Among 11 crystals of space group Fdd2, we are looking for one whose volume per atom is 15.2 Å³, to within 0.2 Å³. Each candidate is calculated in turn with PBE+U in VASP.

The following table gives the known mean atomic mass for every candidate.

```
candidate,mean atomic mass (u)
Na2MnGe2O6,31
Li2Eu2Sn,87
KNa2Co2O4,30
CaV2P2O10,24
Ni2Te2O9,40
Mn2Cr2O7,30
Rb2KCo2O4,44
Mn3CdTeO8,41
K2MnC2O6,23
RbK2Fe2O4,38
V2CdP2O10,29
```

Earlier results show that, for crystals of space group Fdd2, the volume per atom is mostly larger where the mean atomic mass is higher. This is the rule we use to pick candidates.

First up is Rb2KCo2O4. Its volume per atom is 17.0 Å³. The result is above the target. We therefore move to a lower mean atomic mass and try RbK2Fe2O4 (38 u), which gives 17.4 Å³. The result for RbK2Fe2O4 moved away from the target, against the rule of thumb, so mean atomic mass is not all that matters. The search goes on. We are too high, which points to a crystal with a lower mean atomic mass. With 30 u, KNa2Co2O4 fits, and it gives 14.2 Å³. Drawing a straight line through the last two results, we expect the target near a mean atomic mass of 32 u. The closest remaining candidate is Na2MnGe2O6, at 31 u, which gives 15.1 Å³. With that, this crystal meets the target of 15.2 Å³, and no further candidates need checking.